The share of Si replaced by Sn is sought at which Si3GeO8 (Immm) has a lattice parameter a of 5.49 Å, to within 0.04 Å. The lattice parameter a is calculated with PBE using VASP. Calculations are available only at the following settings: 0, 33.3, 66.7 and 100 %.

The first run, at 100 %, gives 6.32 Å. The first run used the extreme setting at one end of the available range, and its value was already too high. Only settings on one side of it could therefore bring the value down, and the next run used 66.7 %, which gave 6.04 Å. A straight line through the last two runs reaches the target at about 1 %. The nearest available setting is 0 %, which gives 5.50 Å. The result agrees with the target of 5.49 Å within the tolerance, so no further runs were made.